Below, the biaxial strain in the (001) plane is varied for MgZrO3 (Cm) until its density lies within 0.008 g/cm³ of 4.379 g/cm³. The calculations were done in the chgnet package with CHGNet 0.3.0. Keep in mind that runs exist for -3.6, -2.4, -1.2 and 0 % only.

A first calculation at 0 % yields 4.328 g/cm³. The value so far is too low. Since stretching a crystal usually lowers its density, the next run moves to -1.2 %, which gives 4.379 g/cm³. This meets the target within the tolerance. In total the search took two runs.